**Finding a crystal with a target formation energy among crystals of space group R3c**

Suppose we need a crystal with a formation energy of -2.56 eV/atom, within 0.10 eV/atom, and we have 12 crystals of space group R3c to choose from. The formation energy is calculated with PBEsol in Quantum ESPRESSO, one candidate at a time.

The volume per atom of each candidate is already known from earlier calculations, and the table below lists it.

| candidate | volume per atom (Å³) |
|---|---|
| Cu3AsS3 | 17.0 |
| ZrZnO3 | 11.6 |
| GaInS3 | 19.8 |
| RuBiO3 | 11.8 |
| YGaO3 | 11.2 |
| HfZnO3 | 11.5 |
| Ag3AsS3 | 20.5 |
| LiBiO3 | 11.7 |
| ScAlO3 | 9.7 |
| LiTaS3 | 18.5 |
| ScBiO3 | 13.4 |
| AgNbO3 | 12.0 |

Earlier work on crystals of space group R3c shows a trend that helps here, since a larger volume per atom tends to come with a higher formation energy. Following this trend, we can pick the next candidate more sensibly.

The first candidate is Ag3AsS3, and the calculation gives a formation energy of -0.09 eV/atom.

The result is too high. Following our rule, we turn to RuBiO3, which has a smaller volume per atom of 11.8 Å³, and obtain -0.99 eV/atom.

To bring the value down toward the target, we pick a crystal with a smaller volume per atom, namely YGaO3 with 11.2 Å³. It yields -2.78 eV/atom.

The result is too low. Following our rule, we turn to ZrZnO3, which has a larger volume per atom of 11.6 Å³, and obtain -2.62 eV/atom.

With this result we have found the crystal we were after, and no further calculations are needed. In total, the search for -2.56 eV/atom took four runs.